Finding the share of Ta replaced by Mo that gives TaC (rock salt) a chosen mean nearest-neighbour distance

We want the mean nearest-neighbour distance of TaC (rock salt) to come to 2.2184 Å, give or take 0.0030 Å, by changing the share of Ta replaced by Mo. Each run is a calculation with PBEsol in Quantum ESPRESSO 7.5. Only the following settings are available for runs: 0, 25, 50, 75 and 100 %.

The first run, at 50 %, gives 2.1916 Å. We are below the target and do not yet know in which direction the value rises, so a second run is made at 0 %. It yields 2.2199 Å.

Since this is within the tolerance, the search is finished after two runs. An interpolation between the runs places the exact value of 2.2184 Å at about 2.7 %.